Aim: among 9 crystals of space group Pm that contain sulfur, find one with a transverse speed of sound of 1.786 km/s, within 0.030 km/s. Candidates are calculated one by one with PET-OMat-S in UPET. Each candidate's mean atomic mass is known beforehand. The values are as follows.

| candidate | mean atomic mass (u) |
|---|---|
| ZnCd2HgSe2S2 | 89.1 |
| Cd10Te3Se5S2 | 98.3 |
| Cd3HgSe2S2 | 95.0 |
| MgHg3S4 | 94.3 |
| Zn7CdTe4Se2S2 | 81.4 |
| MgZn3Te2SeS | 73.3 |
| Zn6Cd2TeSeS6 | 63.5 |
| Nb2Mo2Se5S | 80.5 |
| GaAuTeS | 106.6 |

Among crystals of space group Pm that contain sulfur, a higher mean atomic mass has mostly gone with a lower transverse speed of sound in earlier results. The search uses this as a guide, within crystals of space group Pm that contain sulfur.

1. Starting with Cd10Te3Se5S2, the result is 1.676 km/s.
2. The result falls short. Choosing a lower mean atomic mass leads to MgHg3S4 (94.3 u), which gives 1.673 km/s.
3. The result for MgHg3S4 moved away from the target, against the rule of thumb. So mean atomic mass is not all that counts. The search continues. Since the value is too low, Zn7CdTe4Se2S2 is chosen for its lower mean atomic mass of 81.4 u. Its result is 2.094 km/s.
4. A straight line through the two latest results meets the target at a mean atomic mass of about 90.8 u. ZnCd2HgSe2S2 (89.1 u) is the nearest still untried, and it gives 1.800 km/s.

This crystal is the one sought. The search is complete after four runs.